PBE calculations in CP2K are used to find the biaxial strain in the (001) plane that gives TiSi (Cmmm) a density of 4.22 g/cm³. A result within 0.01 g/cm³ counts as a match. The choice of setting is limited to 0, +0.75, +1.5 and +2.25 %.

At +0.75 %, the first result is 4.29 g/cm³.

So far the result is too high. Since stretching a crystal usually lowers its density, the search moves to +2.25 %. The value there is 4.22 g/cm³. The result meets the target within the tolerance. No further runs are needed.